### Target mean nearest-neighbour distance of Sc2RuBiO6 (R3): scan over biaxial strain in the (0001) plane

This search looked for the biaxial strain in the (0001) plane at which Sc2RuBiO6 (R3) had a mean nearest-neighbour distance of 2.070 Å, within 0.001 Å. All runs used PBE in Quantum ESPRESSO. The available settings were -1.5, -0.75, 0, +0.75 and +1.5 %, and no runs were made at other values.

A first run was made at 0 %. It gave 2.082 Å. The value at that point was too high. Since stretching a crystal usually moves its atoms apart, the next run used -0.75 %, which gave 2.076 Å. A straight line through the last two runs reached the target at about -1.50 %. The nearest available setting was -1.5 %, which gave 2.071 Å. The value fell within the tolerance around the target of 2.070 Å, which ended the search.

Below, the runs are listed in the order they were made.

\begin{tabular}{lr}
\hline
strain (\%) & mean nearest-neighbour distance (Å) \\
\hline
0 & 2.082 \\
-0.75 & 2.076 \\
-1.5 & 2.071 \\
\hline
\end{tabular}